### Matching a Fermi velocity specification within crystals of space group P4/mmm

This memo reports a search among 12 crystals of space group P4/mmm for one with a Fermi velocity of 11.029 ×10⁵ m/s, to within 0.300 ×10⁵ m/s. Candidates are calculated one after another with vdW-DF-C09 using SIESTA 5.4.2.

Below are the candidates with their volume per atom, obtained in earlier calculations.

| candidate | volume per atom (Å³) |
|---|---|
| CrCdO2 | 11.882 |
| RhRe | 14.001 |
| InCuAg2 | 16.807 |
| CoMo3 | 14.294 |
| InCuPt2 | 15.385 |
| InCuPb2 | 24.349 |
| InSb | 28.883 |
| PdPt | 14.829 |
| CdCuO2 | 11.417 |
| V2CN | 8.707 |
| InAu2Pd | 17.370 |
| CdSnS2 | 21.865 |

Among crystals of space group P4/mmm, a larger volume per atom has mostly gone with a higher Fermi velocity in earlier results, and the search uses this as a guide.

InCuPb2 was calculated first and gives 9.775 ×10⁵ m/s.

Too low. Moving to a larger volume per atom, the next candidate is InSb (28.883 Å³), which gives 10.912 ×10⁵ m/s.

Since this crystal fits, the search stops after two runs.